Using VASP 6.6.1 with PBE, runs at several settings were made to find the pressure at which the minimum direct gap of Nb2Pb4O9 (P-3m1) is 2.538 eV, within 0.020 eV. Only the settings 0, 2, 4 and 8 GPa were available for the runs.

At 0 GPa, the first calculation gives 2.615 eV. Run one used an end setting and came out too high. That leaves settings on one side only. Next is 2 GPa, which gives 2.534 eV. This meets the target of 2.538 eV within the tolerance, which brought the search to an end.